The question is what strain along [1-100] under uniaxial stress brings the volume per atom of Ga2O3 (R-3c) to 9.752 Å³, give or take 0.009 Å³. It is settled by r2SCAN calculations in the unnamed plane-wave code. No setting other than 0, +1.5, +3 and +4.5 % can be run.

Starting at +4.5 %, the value comes out at 9.812 Å³. The value so far is too high. Since stretching a crystal usually gives it more volume, the next setting is +1.5 %, on the side this points to. It gives 9.697 Å³.

A straight line through the two latest points meets the target at roughly +2.9 %. Next is +3 %, the nearest available, giving 9.754 Å³. This is close enough, and the search ends.